Finding a crystal with a chosen change in volume per atom among tin-doped crystals

The task is to find a crystal among 14 tin-doped crystals whose change in volume per atom is 1.231 %. A deviation of 0.200 % is allowed. We calculate one candidate after another with rigid-ion Morse in LAMMPS 22 Jul 2025.

We start from known values. The table shows the distance to the site's neighbours of each candidate, taken from earlier calculations.

| candidate | crystal structure | defect | mean distance to neighbours (Å) |
|---|---|---|---|
| TiSi2O6 | C222 | Sn-doped, cell of 36 atoms | 1.911 |
| SiO2 | C2/c | Sn-doped, cell of 24 atoms | 1.908 |
| BaZrO3 | cubic perovskite | Sn-doped, cell of 40 atoms | 2.071 |
| ZrO2 | P2_1/c | Sn-doped, cell of 24 atoms | 2.162 |
| TiO2 | P4_2/mnm | Sn-doped, cell of 24 atoms | 2.035 |
| CaGe2O5 | Pbam | Sn-doped, cell of 32 atoms | 2.013 |
| GeO2 | Pbcn | Sn-doped, cell of 24 atoms | 2.026 |
| Zn2SiO4 | I-42d | Sn-doped, cell of 28 atoms | 1.906 |
| Ni2SiO4 | spinel | Sn-doped, cell of 28 atoms | 1.896 |
| BaAl2Si2O8 | P-3 | Sn-doped, cell of 39 atoms | 1.888 |
| Sc2Ge2O7 | C2/m | Sn-doped, cell of 33 atoms | 1.909 |
| MgCoGeO4 | Imma | Sn-doped, cell of 28 atoms | 2.024 |
| TiZnO3 | R-3 | Sn-doped, cell of 40 atoms | 2.025 |
| BaTiO3 | cubic perovskite | Sn-doped, cell of 40 atoms | 2.066 |

Earlier data on tin-doped crystals help here. In these, the change in volume per atom is mostly smaller where the distance to the site's neighbours is larger. This tells us which candidate to try. We start with Sn-doped BaAl2Si2O8. The result is 3.137 %. This is too high. So we pick a crystal with a larger distance to the site's neighbours: Sn-doped MgCoGeO4, with 2.024 Å. It gives 2.635 %. Too high. We move to a larger distance to the site's neighbours and choose Sn-doped BaZrO3 (2.071 Å). The result is -0.618 %. A straight line through the last two results puts the target at a distance to the site's neighbours of about 2.044 Å. Of the remaining candidates, Sn-doped TiO2 comes nearest, with 2.035 Å. It gives 1.777 %. The result is above the target. The next candidate should have a larger distance to the site's neighbours. We take Sn-doped BaTiO3, whose distance to the site's neighbours is 2.066 Å. It gives 1.153 %. This crystal meets the tolerance. The search ends after five runs.